We want the biaxial strain in the (001) plane at which BaCaTi2O6 (Fm-3m) has an in-plane stress of −4.422 GPa, with a tolerance of 0.900 GPa. Each run is a PBEsol calculation in VASP 6.6.1. For this question, the set of allowed settings is fixed: -2.4, -1.2, +1.2 and +2.4 %.

Starting at +1.2 %, the calculation gives 4.222 GPa.

The next run uses −1.2 % and gives −4.797 GPa. This choice follows from two facts: the value so far is too high, and more stretching needs more tensile stress.

This is within the tolerance, so the search ends.